Calculations with r2SCAN in GPAW are used to find at which biaxial strain in its plane the minimum direct gap of ZrNCl (single layer) comes to 2.035 eV, within 0.020 eV. The structures used here had been relaxed beforehand with PBEsol. Runs could be performed at -2.4, -1.2, 0, +1.2 and +2.4 % and at no other settings.

At 0 %, the first run yields 2.260 eV.

With the result too high and no direction yet known, a second run is made at -2.4 %, giving 2.499 eV.

By a linear estimate from the last two runs, the target lies at about +2.3 %. At +2.4 %, the nearest setting available, the value is 2.043 eV.

That result is within the tolerance, and no further runs were needed.